Which strain along [001] under uniaxial stress brings the density of Mg2C (antifluorite) to 2.58 g/cm³ within 0.01 g/cm³? Runs with PET-MAD-S 1.6+D3(BJ) in UPET 0.3.1 answer this. The available settings are -3.6, -2.4, -1.2 and 0 %. No other settings can be run.

We start at 0 %. The result is 2.55 g/cm³. The value so far is too low. Since stretching a crystal usually lowers its density, the next setting is -2.4 %. It gives 2.62 g/cm³. The linear estimate is about -1.0 %. We use -1.2 %, the nearest setting, and obtain 2.58 g/cm³. The value is close enough. The search ends after three runs.